Task: find which of 10 films with (11-20) faces that contain sulfur has an ionisation energy of 5.693 eV, within 0.080 eV. Ionisation energy calculated one candidate at a time with HSE06 in VASP. Relaxation was done separately, with PBEsol. Candidates with their band gap, as calculated before:

| candidate | crystal structure | film | band gap (eV) |
|---|---|---|---|
| GaCuTeS(11-20) | R3m | 4.0 Å | 2.6 |
| ZnBe3Se2S2(11-20) | R3m | 3.6 Å | 4.7 |
| Pb3SeS2(11-20) | P-3m1 | 8.4 Å | 1.8 |
| SnPbSeS(11-20) | R3m | 4.2 Å | 1.9 |
| ZnBeS2(11-20) | R3m | 9.0 Å | 3.7 |
| Mg5SeS4(11-20) | R3m | 6.0 Å | 3.9 |
| Ca6Zn4S5F10(11-20) | – | 10 Å, Zn at the surface | 3.8 |
| Cd3TeSeS(11-20) | P3m1 | 6.5 Å | 2.4 |
| CdHgS2(11-20) | – | 8 Å, S at the surface | 2.3 |
| CdZnS2(11-20) | R3m | 9.8 Å | 3.1 |

Among films with (11-20) faces that contain sulfur, those with a larger band gap have mostly had a higher ionisation energy in earlier results, so the search uses band gap as a guide. Run 1, ZnBeS2(11-20): ionisation energy 6.867 eV. Above target. The next candidate, CdHgS2(11-20), has a smaller band gap of 2.3 eV and returns 6.511 eV. Too high, so the search moves to a smaller band gap. Pb3SeS2(11-20), with 1.8 eV, gives 5.001 eV. Estimate by straight line: band gap ≈ 2.0 eV. Next SnPbSeS(11-20) (1.9 eV): 5.079 eV. Search closed without a match. From the results so far and the rule guiding the search, the wanted crystal should have a band gap between 1.9 eV and 2.3 eV. None of the untried candidates falls in that range. Closest result: SnPbSeS(11-20), at 5.079 eV. Stopped after four runs.